Target formation energy in crystals that contain boron: a candidate search

A formation energy of 0.52 eV/atom, with a tolerance of 0.09 eV/atom, is to be found among 15 crystals that contain boron. Each candidate is calculated separately with PBEsol in Quantum ESPRESSO 7.5. Earlier calculations provide mean nearest-neighbour distance for all candidates, as summarised below.

<table>
<tr><th>candidate</th><th>mean nearest-neighbour distance (Å)</th></tr>
<tr><td>GaInB2N4 (I-4)</td><td>1.7118</td></tr>
<tr><td>LaB2C2 (P4/mbm)</td><td>1.7874</td></tr>
<tr><td>K3TaNb2B2O12 (Amm2)</td><td>1.8401</td></tr>
<tr><td>B7Sb2N5 (I-4m2)</td><td>1.7224</td></tr>
<tr><td>LiGeBO4 (I-4)</td><td>1.5906</td></tr>
<tr><td>HfB2 (P6/mmm)</td><td>2.0371</td></tr>
<tr><td>Al2BSbP2 (P3m1)</td><td>2.2180</td></tr>
<tr><td>VBS4 (I-4)</td><td>1.9640</td></tr>
<tr><td>B6AsN5 (Cm)</td><td>1.6053</td></tr>
<tr><td>VBO4 (Cmmm)</td><td>1.7255</td></tr>
<tr><td>ScAl2BN4 (Pm)</td><td>1.7615</td></tr>
<tr><td>InBBi2 (R3m)</td><td>2.5368</td></tr>
<tr><td>BSbO4 (P6_422)</td><td>1.5360</td></tr>
<tr><td>Fe5CoNi2B8 (Pm)</td><td>1.9474</td></tr>
<tr><td>Ni4BC (I422)</td><td>2.0869</td></tr>
</table>

The choice was guided by a trend seen in earlier results for crystals that contain boron: a larger mean nearest-neighbour distance mostly comes with a higher formation energy.

The first candidate is Fe5CoNi2B8, for which a formation energy of -0.42 eV/atom is obtained.

Too low a value is obtained, so the search moves to a larger mean nearest-neighbour distance. Al2BSbP2, at 2.2180 Å, gives -0.24 eV/atom.

As the result is below the target, InBBi2 was chosen next for its larger mean nearest-neighbour distance (2.5368 Å). This gives 0.56 eV/atom.

This crystal meets the tolerance and is the one that was looked for.